Screening crystals of space group C2 for a target volume per atom

Using PBEsol in VASP, we calculate the volume per atom of 10 crystals of space group C2 one by one until we find a volume per atom of 26.2 Å³ within 0.8 Å³. For each candidate we already have the mean atomic mass, which is shown here.

\begin{tabular}{lr}
\hline
candidate & mean atomic mass (u) \\
\hline
TiMoN & 52.61 \\
AlInCu2W4O16 & 52.51 \\
Si3Ge3N8 & 29.59 \\
CdPb2Te3 & 151.60 \\
BaLaBiCl8 & 69.89 \\
LiAlAs2O7 & 26.89 \\
Li4TaNb2BiO12 & 39.77 \\
Zr3HfSi6Ge2 & 63.83 \\
Cd4Hg2Te4SeS & 122.69 \\
K4ZrHfF12 & 36.34 \\
\hline
\end{tabular}

Previous results for crystals of space group C2 indicate that the volume per atom is mostly larger when the mean atomic mass is higher. That helps us choose among the candidates.

Starting with TiMoN, we find a volume per atom of 11.8 Å³. The result is below target, so Cd4Hg2Te4SeS, with a higher mean atomic mass of 122.69 u, is next. It gives 31.7 Å³. That is too high, so the next candidate has a lower mean atomic mass: BaLaBiCl8, with 69.89 u. It gives 25.7 Å³. So this is the crystal we were looking for.